The lattice parameter b of ZrSnSe2S2 (single layer) as a function of the share of Se replaced by Te

Using UPET 0.3.1 with PET-OMat-S, we search for the share of Se replaced by Te at which the lattice parameter b of ZrSnSe2S2 (single layer) equals 6.8553 Å to within 0.0200 Å. Calculations can be run only at the settings 0, 25, 50, 75 and 100 %.

We start with 50 % and obtain 6.7321 Å. The result falls short of the target, and we do not yet know which way to go. So we try 25 %, where the value is 6.7100 Å. The direction was wrong, so we go to the other side, to 75 %. There the value is 6.8545 Å. This is within the tolerance, so the search ends here.